This example shows how to search for the biaxial strain in the plane normal to [001] that brings the shortest interatomic distance of AlCr2C (P6_3/mmc) to 1.977 Å, within 0.001 Å. Each run is a PBE calculation in the unnamed plane-wave code. You cannot pick any setting you like, though. A run can be carried out at 0, +1.21, +1.45 and +2.51 % only.

The first run, at +1.21 %, gives 1.968 Å. At the moment the value is too low. It helps to recall that stretching a crystal usually moves its atoms apart. Following this, we choose +2.51 %, and the result is 1.977 Å. This is within the tolerance, so the search ends here.